The task is to find the thickness of a hydrogen-capped film with (110) faces at which Si (diamond) has an electron affinity of 3.698 eV. A result within 0.030 eV counts. We use PBE in GPAW 26.7.0. Keep in mind that we cannot pick any setting we like. Runs exist for 3.9, 7.7, 11.6 and 15.5 Å and nothing else.

First try: 7.7 Å. This gives 3.546 eV.

The result lies below the target. One run gives no direction, so we test 15.5 Å. That gives 3.763 eV.

Now the target is bracketed. It falls between the values at 7.7 Å and 15.5 Å. We run at 11.6 Å, in between. The result is 3.700 eV.

This is within the tolerance, and the search ends. In total we made three runs.